**Looking for a crystal with a chosen minimum direct gap among crystals that contain gallium**

My aim was to find a crystal among 12 crystals that contain gallium with a minimum direct gap of 1.95 eV, allowing a deviation of 0.07 eV. Each candidate was calculated separately with PBEsol in Quantum ESPRESSO 7.5.

From earlier calculations, I already knew the mean nearest-neighbour distance of each candidate. These values are listed here:

| candidate | structure | mean nearest-neighbour distance (Å) |
|---|---|---|
| Ga7AsP6 | Cm | 2.36 |
| Al3GaS6 | R3 | 2.37 |
| AgGaS2 | I-42d | 2.34 |
| Al2GaInS6 | Pm | 2.26 |
| MgAlGaO4 | R3m | 1.93 |
| Sc3Ga2N5 | Immm | 2.15 |
| GaIn5P6 | P-4m2 | 2.50 |
| AlGaIn2P4 | I-4 | 2.41 |
| Al5GaAs2P4 | Cm | 2.38 |
| AlGaSbP | P3m1 | 2.44 |
| AlGaInSb3 | Cm | 2.67 |
| YScGa2N4 | Pm | 2.00 |

I chose the next candidate based on earlier results for crystals that contain gallium, where a larger mean nearest-neighbour distance usually comes with a smaller minimum direct gap.

My first calculation was for AgGaS2, with a result of 0.94 eV. Because the result was too low, I looked for a smaller mean nearest-neighbour distance and chose Sc3Ga2N5 at 2.15 Å. I got 1.04 eV. To bring the result up, I went to MgAlGaO4, which has a smaller mean nearest-neighbour distance (1.93 Å). Its result was 2.96 eV. A straight line through the last two results puts the target at a mean nearest-neighbour distance of about 2.05 Å. Of the candidates left, YScGa2N4 (2.00 Å) comes nearest, and it gave 1.94 eV. This crystal matches the target of 1.95 eV within the tolerance, which ended my search.